Using UPET 0.3.1 with PET-OMat-S, a series of runs is made to locate the thickness of a film with (110) faces at which the mean nearest-neighbour distance of CdSe (zinc blende) matches 2.656 Å to within 0.002 Å. The set of permitted settings is limited to 4.3, 8.6, 12.9 and 17.2 Å, and any run must use one of these.

At 12.9 Å, the starting point, the result is 2.645 Å. That is too low, but which way to go is not yet known from one run. A trial at 8.6 Å gives 2.632 Å. The step took the value away from the target, and so 17.2 Å, on the other side, is tried next. It gives 2.655 Å. This falls within tolerance, so the search is complete after three runs.